We searched for the pressure at which the lattice parameter c of YNbO4 (Cmmm) equals 3.232 Å to within 0.002 Å. All runs used r2SCAN as implemented in VASP. The accessible settings are restricted to 0, 3, 6 and 12 GPa.

The first run, at 12 GPa, gave 3.192 Å. So far the result is too low. It is known that pressure usually shortens the lattice parameters. The search therefore moves to 3 GPa. There the value is 3.221 Å. A straight line through the last two runs reaches the target at about -0.4 GPa. The nearest available setting is 0 GPa, which gave 3.233 Å. This lies within the tolerance of the target value. No further runs are needed.